We look for the biaxial strain in the (001) plane that brings the band gap of Cs2SnPbCl6 (P4/mmm) to 0.868 eV, within 0.020 eV, using PBEsol calculations in GPAW. Only the settings -2, -1, 0, +1 and +2 % are available for runs.

At 0 % the first run gives 1.007 eV. Since the value is too high and the direction is not yet known, the next run is at +2 %. It gives 1.117 eV. The last two runs give a linear estimate of about −2.5 %. At −2 %, the nearest available setting, the result is 0.700 eV. With the target between the results at −2 % and 0 %, the next setting is −1 %, giving 0.874 eV. The target 0.868 eV is met within the tolerance, and the search ends.